At what biaxial strain in its plane is the film height of SnTeSe (single layer) equal to 9.75 Å, within 0.02 Å? r2SCAN+rVV10 calculations in VASP give the answer. Runs are possible only at the following settings: 0, +1, +2 and +3 %.

The search starts at 0 %, with a result of 10.08 Å. Starting at the extreme setting left a value that is too high. Every remaining setting lies on one side. The next run uses +2 % and gives 9.85 Å. A linear estimate from the last two runs puts the target near +2.9 %. The closest setting, +3 %, gives 9.76 Å. Close enough to the target. Search finished after three runs.

The table gives every run from this text in the order it was made.

| strain (%) | height (Å) |
|---|---|
| 0 | 10.08 |
| 2 | 9.85 |
| 3 | 9.76 |